Pressure needed to reach a target band gap in AlSb (zinc blende)

Using r2SCAN in VASP 6.6.1, we determine at which pressure the band gap of AlSb (zinc blende) comes to 1.423 eV, within 0.005 eV. The data set covers the settings 0, 1.5, 3 and 4.5 GPa and no others.

At 4.5 GPa, the starting point, the result is 1.385 eV.

Run one used an extreme setting and fell short of the target. With only one direction left to try, 3 GPa came next and gave 1.421 eV. That result is close enough to the target of 1.423 eV, and no further runs are needed.